The aim is to find, among 10 crystals of space group Cmmm, a crystal whose maximum instantaneous d-shell moment is 1.432 μB to within 0.100 μB. Candidates were calculated one after another using PBEsol+DMFT in w2dynamics. The geometries were taken from an earlier relaxation performed with PBEsol. The calculations assume a paramagnet at 600 K.

Values of the maximum lasting d-shell moment from earlier calculations are available for all candidates and are shown in the table.

\begin{tabular}{lr}
\hline
candidate & max. lasting moment of a d shell (μB) \\
\hline
BaMn3O4 & 4.7 \\
MnIr5 & 1.7 \\
Al3FeNi4 & 2.3 \\
MnPd5 & 4.1 \\
NbGe3O8 & 0.2 \\
CdCo6Cu2Si3 & 0.2 \\
Al3Fe5 & 2.1 \\
MnPt5 & 3.9 \\
MnNi7 & 3.4 \\
AuPd3 & 0.1 \\
\hline
\end{tabular}

In earlier results for crystals of space group Cmmm, crystals with a larger maximum lasting d-shell moment have mostly shown a larger maximum instantaneous d-shell moment. This observation is used to choose among the candidates.

The first candidate is MnPd5, whose maximum instantaneous d-shell moment comes out as 4.174 μB. The value lies above the target. NbGe3O8, whose maximum lasting d-shell moment is smaller at 0.2 μB, is therefore calculated next and gives 1.428 μB. This crystal meets the target within the tolerance and is the one sought.